The task is to find the pressure that brings the lattice parameter a of W2CO (Cc) to 5.720 Å within 0.002 Å. To this end, calculations were performed with PBE in the unnamed code. Only the settings 0, 2, 4 and 6 GPa are open to calculation in the present work.

The initial run was made at 0 GPa and produced 5.763 Å. The value obtained so far is too high. Since pressure usually shortens the lattice parameters, the next run was made at 2 GPa, which gives 5.748 Å.

On a straight-line estimate through the last two results, the target lies at about 5.7 GPa. The next run was therefore made at 6 GPa, the nearest possible setting, and gave 5.719 Å. The tolerance is met, and the search is accordingly closed.

The runs described above are listed below in the order in which they were carried out.

| pressure (GPa) | a (Å) |
|---|---|
| 0 | 5.763 |
| 2 | 5.748 |
| 6 | 5.719 |